Which of 15 crystals of space group P-3m1 that contain oxygen has a band gap of 3.9 eV, within 0.1 eV? The band gap is calculated for one candidate at a time, with WC in Quantum ESPRESSO. These calculations start from structures that had already been relaxed with r2SCAN. Each candidate is listed here with its mean atomic mass, which needs no new calculation.

```json
[
  {"candidate": "La2Al3BiO9", "mean atomic mass (u)": 47},
  {"candidate": "La2YAl3O9", "mean atomic mass (u)": 39},
  {"candidate": "Ba3Sc2HfO9", "mean atomic mass (u)": 55},
  {"candidate": "LaBiO3", "mean atomic mass (u)": 79},
  {"candidate": "Ca3HfTi2O9", "mean atomic mass (u)": 36},
  {"candidate": "GaTlAg2O4", "mean atomic mass (u)": 69},
  {"candidate": "Ba3HfTi2O9", "mean atomic mass (u)": 55},
  {"candidate": "HfTi2Pb3O9", "mean atomic mass (u)": 69},
  {"candidate": "LaScAl2O6", "mean atomic mass (u)": 33},
  {"candidate": "W2MoO9", "mean atomic mass (u)": 51},
  {"candidate": "GaInAg2O4", "mean atomic mass (u)": 58},
  {"candidate": "LaAl2BiO6", "mean atomic mass (u)": 50},
  {"candidate": "AlGaAg2O4", "mean atomic mass (u)": 47},
  {"candidate": "Sr3HfTi2O9", "mean atomic mass (u)": 45},
  {"candidate": "KAlMo2O8", "mean atomic mass (u)": 32}
]
```

Earlier results indicate that, for crystals of space group P-3m1 that contain oxygen, the band gap is mostly smaller where the mean atomic mass is higher. The choice of candidates follows this pattern. For Ba3HfTi2O9, the first candidate, the calculated band gap is 2.2 eV. The result lies below the target. The next candidate therefore has a lower mean atomic mass: Ca3HfTi2O9, at 36 u, which gives 2.3 eV. The value falls short of the target, so the next choice is KAlMo2O8, whose mean atomic mass is lower at 32 u. Its result is 3.9 eV. This is the crystal that was sought, and no further candidates need to be checked.